### Determination of the biaxial strain in the (10-10) plane that yields a prescribed isotopically pure lattice thermal conductivity at 300 K in AlN (wurtzite)

Calculations with r2SCAN in VASP are used to find the biaxial strain in the (10-10) plane for which AlN (wurtzite) attains an isotopically pure lattice thermal conductivity at 300 K of 371.6 W/(m K), to within 3.0 W/(m K). The settings considered here are restricted to -3.6, -2.4, -1.2 and 0 %.

The search is begun at 0 %, where 343.3 W/(m K) is found. The first calculation used the setting at one end of the range and gave a value below the target. The search was accordingly restricted to the remaining side, where -2.4 % yielded 394.3 W/(m K). A straight line through the last two runs reaches the target at about -1.3 %. The nearest available setting, -1.2 %, gives 371.4 W/(m K). This lies within the tolerance, and the search was concluded after three runs.